# Which of the crystals that contain cadmium has the band gap we want

The question is which of 13 crystals that contain cadmium reaches a band gap of 0.624 eV, give or take 0.060 eV. Each candidate gets its own WC calculation in SIESTA 5.4.2. Before any of this, the crystal structures were relaxed using PBE. The table below gives the mean atomic mass for all candidates, known in advance.

```
candidate    structure  mean atomic mass (u)
Cd3Hg2Te4Se      I-4m2                132.78
Cr3AlCd2S8        R-3m                 47.45
MgCdC2O6           R-3                 25.67
ZnCd3O4          P-43m                 58.33
MgZn2CdO4         Amm2                 41.43
Cr2CdS4         spinel                 49.23
CrAl3Cd2S8        R-3m                 43.87
Mg2ZnCdO4         P4mm                 36.30
MgZnCd2Se4         I-4                 78.80
Zn2CdSnO4         Amm2                 53.23
Li2Nb2CdO7      I4/mmm                 35.34
Mn6GaCdC2       P4/mmm                 53.58
MgCd5Te3S3          Pm                 88.78
```

Here's a helpful pattern: among crystals that contain cadmium, the mean atomic mass and the band gap tend to move in opposite directions. A higher mean atomic mass mostly means a smaller band gap.

1. Our first calculation is for Cd3Hg2Te4Se, and it gives 0.000 eV.
2. Since the result is below the target, we pick MgCd5Te3S3 with its lower mean atomic mass of 88.78 u. That gives 0.616 eV.

That matches the target of 0.624 eV within the tolerance, so this crystal is the one we wanted.